The question here is simple: which biaxial strain in the (001) plane gives ScIn2Cu3O6 (C2/m) a minimum direct gap of 1.173 eV, to within 0.005 eV? We answer it step by step with PBEsol calculations in GPAW. You cannot pick any setting you like, though. A run can be carried out at -1.2, 0, +1.2 and +2.4 % only.

At 0 %, the first run comes out at 1.243 eV. Since the result is too high and one point tells us nothing about the direction, we add a run at +2.4 %. This gives 1.175 eV. This lies within the tolerance, so the search is finished after two runs.